### Setting the strain normal to the plane of CeNi4Si (Cmmm) through the choice of biaxial strain in the (001) plane

Task: find the biaxial strain in the (001) plane at which CeNi4Si (Cmmm) has a strain normal to the plane of −1.27 % ± 0.10 %, using PBE in VASP. The available settings are -1.5, -0.75, +0.75 and +1.5 %, and no others.

We start at +0.75 % and obtain −0.63 %. The current result is too high. Because a crystal that is stretched in a plane usually gets thinner across it, the step goes to +1.5 %. It gives −1.25 %. That meets the target −1.27 % within the tolerance. Search complete after two runs.